We asked at which pressure the lattice parameter a of AlIn3As3P (Pm) reaches 5.9138 Å, to within 0.0080 Å, and answered this with MACE-MPA-0 calculations in MACE. Runs could be performed only at 0, 1.5, 3, 4.5 and 6 GPa.

A first run at 1.5 GPa gives 5.9577 Å.
Our value is too high. We know that pressure usually shortens the lattice parameters, so the next setting to try is 4.5 GPa, and it yields 5.8733 Å.
The linear estimate based on the last two runs is about 3.1 GPa. At 3 GPa, the nearest setting available, the result is 5.9146 Å.
The result falls within the tolerance, which completes the search after three runs.

To make the procedure easier to follow, the runs described above are listed here in the order they were made.

```
pressure (GPa)   a (Å)
1.5             5.9577
4.5             5.8733
3               5.9146
```